Calculations with LDA in CP2K 2026.2 are used to search 9 films that contain arsenic for one whose electron affinity comes to 4.11 eV, allowing a deviation of 0.03 eV, with one candidate calculated at a time. The crystal structures used in these calculations had previously been relaxed with PBEsol. The table below gives the band gap of the candidates, taken from earlier calculations.

| candidate | crystal structure | film | band gap (eV) |
|---|---|---|---|
| B2AsN(010) | C2/m | 6.6 Å | 0.4 |
| InAs(10-10) | wurtzite | 7.4 Å | 0.8 |
| In2AsN(11-20) | R3m | 3.9 Å | 1.3 |
| Al2Ga3Sb3As2(010) | Cm | 8.4 Å | 0.8 |
| Al2In2AsN3(010) | Cm | 5.3 Å | 0.5 |
| Na3AsS4(001) | I-43m | 7.0 Å | 2.0 |
| GaInAsN(11-20) | P3m1 | 5.6 Å | 0.4 |
| GaInSbAs(11-20) | P3m1 | 6.4 Å | 0.4 |
| GaIn2As2P(11-20) | P3m1 | 8.3 Å | 1.0 |

Earlier results for films that contain arsenic show that those with a larger band gap mostly have a smaller electron affinity, and this trend guides the choice of candidates.

For the first candidate, Al2Ga3Sb3As2(010), the result is 4.18 eV. The result is too high, so a candidate with a larger band gap is needed, and GaIn2As2P(11-20), at 1.0 eV, gives 4.10 eV. This crystal is therefore the one that was sought, and the search ends here.